Target: an estimated Vickers hardness of 10.27 GPa, within 0.30 GPa. Candidates: 10 crystals of space group Cm. Method: PET-OMat-S+D3(BJ) in UPET, one candidate per run.

From earlier calculations, the bulk modulus is known for each candidate. The values are:

```
candidate    bulk modulus (GPa)
Al4B3P7                     111
Al6SbAs3P2                   74
Al2In4SbAs5                  55
Al2InSb2As                   54
AlGa5As2P4                   77
Ga2AsP                       74
Ga5As4P                      68
AlGaInN3                    163
Al3In3As2P4                  71
Al2In4As3P3                  64
```

The choice of the next candidate follows a trend from earlier results for crystals of space group Cm: where the bulk modulus is higher, the estimated Vickers hardness is mostly higher as well.

First, Al3In3As2P4 is calculated. Result: 5.33 GPa. Since the value is below the target, the search moves to a higher bulk modulus. AlGaInN3, at 163 GPa, yields 13.04 GPa. The value is too high. The candidate AlGa5As2P4 has a lower bulk modulus, 77 GPa, and its result is 6.97 GPa. A straight line through the last two results puts the target at a bulk modulus of about 124 GPa. Of the remaining candidates, Al4B3P7 comes nearest (111 GPa) and gives 10.46 GPa. The search ends with this crystal.